Step by step: screening crystals that contain sodium for their formation energy

Which of 13 crystals that contain sodium has a formation energy of −0.6272 eV/atom, within 0.0700 eV/atom? We calculate the formation energy with MACE-MPA-0 in MACE, one candidate at a time. The table below lists the volume per atom of each candidate, taken from earlier calculations.

```
candidate    structure  volume per atom (Å³)
NaAlSi2O6         C2/c                  10.5
Na3TaNb2O9       P-3m1                  12.8
Na2Nb2Te3O3        R3m                  21.5
Na5In3O4          C2/m                  19.6
NaAgH2O2            Pm                  11.9
Na2CdSe2O6        R-3m                  15.5
Na3IO            Pm-3m                  21.5
NaSbS2            R-3m                  23.5
NaHgAs3O6           R3                  19.0
NaCuO2            C2/m                  12.3
Na3PO4            Pnma                  14.2
NaLi6BiO6         R-3m                  11.1
Na2Se         P6_3/mmc                  23.5
```

Earlier results tell us something helpful about crystals that contain sodium: those with a larger volume per atom mostly have a higher formation energy. We let this guide the search. To begin, we take NaAlSi2O6, which gives −2.9036 eV/atom. Too low. The next candidate should have a larger volume per atom, so we take NaSbS2, at 23.5 Å³, and get −0.6524 eV/atom. This crystal matches the target closely enough, and the search is complete.